Target: a mean nearest-neighbour distance of 2.385 Å for AgGaS2 (I-42d), within 0.001 Å, to be reached by adjusting the biaxial strain in the (001) plane. Runs use optB88-vdW in SIESTA. Possible settings: -4.5, -3, -1.5 and 0 % only.

A first calculation at 0 % yields 2.397 Å.
Next run: -3 %, chosen because the value is too high and stretching a crystal usually moves its atoms apart. It gives 2.385 Å.
This is within the tolerance, so the search ends.